Target: a maximum zone-centre phonon frequency without LO shift of 486 cm⁻¹ ± 20 cm⁻¹, sought among 12 crystals that contain gallium. Each candidate is a separate HSE06 calculation in the unnamed plane-wave code. For each candidate, the mean nearest-neighbour distance is already known from earlier calculations and is given here.

\begin{tabular}{lr}
\hline
candidate & mean nearest-neighbour distance (Å) \\
\hline
GaRh5P (P4/mmm) & 2.4519 \\
NbGaN2 (P3m1) & 1.9819 \\
GaAs (zinc blende) & 2.4607 \\
AlGaSe5 (I-4) & 2.4536 \\
Ga3PN2 (Cmc2\_1) & 2.0310 \\
AlGaS5 (I-4) & 2.3000 \\
SrGa2Pt3 (P6/mmm) & 2.6850 \\
Mg2GaAgTe4 (I-42m) & 2.6994 \\
LiGaSeS (I2\_12\_12\_1) & 2.3628 \\
GdGa3O6 (R3) & 1.9676 \\
SrGa2Au3 (P6/mmm) & 2.7995 \\
LuGaO3 (R-3c) & 2.0016 \\
\hline
\end{tabular}

The choice was guided by earlier results for crystals that contain gallium: where the mean nearest-neighbour distance is larger, the maximum zone-centre phonon frequency without LO shift is mostly lower.

1. First candidate: SrGa2Pt3, 239 cm⁻¹.
2. As the result falls short of the target, the next candidate has a smaller mean nearest-neighbour distance. AlGaS5 (2.3000 Å) yields 484 cm⁻¹.

As this is close enough to the target of 486 cm⁻¹, no further crystals were examined.